The aim is to find, among 15 crystals of space group Cm, one with an effective electron mass of 0.253 mₑ, to within 0.040 mₑ. Candidates are calculated one after another with PBE, using VASP 6.6.1. Here are the minimum direct gaps of all candidates, taken from earlier calculations.

| candidate | minimum direct gap (eV) |
|---|---|
| ScIn5N6 | 0.38 |
| MgZn3Te4 | 1.17 |
| ScAl2Ga3N6 | 2.66 |
| Ga7InAs3P5 | 0.77 |
| Al3Ga4InN8 | 1.74 |
| Sc4AlInSb6 | 0.89 |
| Ca2Mg4Bi3P | 0.46 |
| Sc2HfSiO7 | 4.57 |
| RbKAu6S4 | 1.42 |
| YAlGaN3 | 2.57 |
| ScAlGaInS6 | 1.30 |
| ScIn3N4 | 0.66 |
| MgCd2HgTe4 | 0.58 |
| La2LuY3O9 | 3.77 |
| MgCdSn2O6 | 1.25 |

The choice is guided by a trend seen earlier for crystals of space group Cm. Those with a larger minimum direct gap mostly show a larger effective electron mass. For MgZn3Te4, the first candidate, the result is 0.099 mₑ. Below the target. Next is ScAlGaInS6, with a minimum direct gap of 1.30 eV, which is larger. The calculation gives 0.846 mₑ. The result is too high. We move to a crystal with a smaller minimum direct gap, MgCdSn2O6 (1.25 eV), which gives 0.231 mₑ. Since this lies within the tolerance, the search ends with this crystal.